**Choosing among crystals of two elements by their band gaps**

Which of 11 crystals of two elements has a band gap of 2.92 eV, within 0.30 eV? The band gap is calculated with mBJ in VASP, one candidate at a time. Before these calculations, the structures had been relaxed with LDA.

Below, each candidate is listed with its mean atomic mass, which is known beforehand.

```
candidate           mean atomic mass (u)
Al2O3 (R3m)                        20.39
GaAs (Pa-3)                        72.32
Si7Ge (R3m)                        33.65
InAs (Pa-3)                        94.87
AlAs (Pa-3)                        50.95
Al2O3 (C2/m)                       20.39
GeO2 (P3_221)                      34.88
SnO2 (P4_2/nmc)                    50.24
GeO2 (P3_121)                      34.88
HfO2 (P4_2/nmc)                    70.16
ZnSe (zinc blende)                 72.18
```

In crystals of two elements, as earlier results show, the band gap is mostly smaller where the mean atomic mass is higher. This points to which candidate to take.

The search starts with GeO2 (P3_221), which gives 5.84 eV. The result is above the target. We therefore turn to a crystal with a higher mean atomic mass, namely HfO2 (70.16 u), and obtain 6.46 eV. Contrary to expectation, the result for HfO2 lies further from the target. The mean atomic mass is only a rough guide, and we continue. Since the value is too high, we choose InAs, whose mean atomic mass is higher, at 94.87 u. Its result is 0.00 eV. To bring the value up, we pick a crystal whose mean atomic mass is lower: ZnSe, at 72.18 u. The result is 2.99 eV. No further crystals need to be checked, since this one is within the tolerance of the target.